The aim is to find the share of Te replaced by Se at which the volume per atom of CdTe (zinc blende) reaches 32.3 Å³, within 0.3 Å³. This is determined with PBEsol calculations in GPAW 26.7.0. Runs are available at 0, 25, 50, 75 and 100 % and at no intermediate or further settings.

At 0 %, the first calculation gives 33.8 Å³. With the first run at the edge of the range giving too high a value, the search could only move in one direction. 50 % was therefore used next and gave 30.8 Å³. A straight line through the last two runs reaches the target at about 25 %. The nearest available setting is 25 %, which gives 32.3 Å³. This meets the target within the tolerance. The search stops here, with three runs made in total.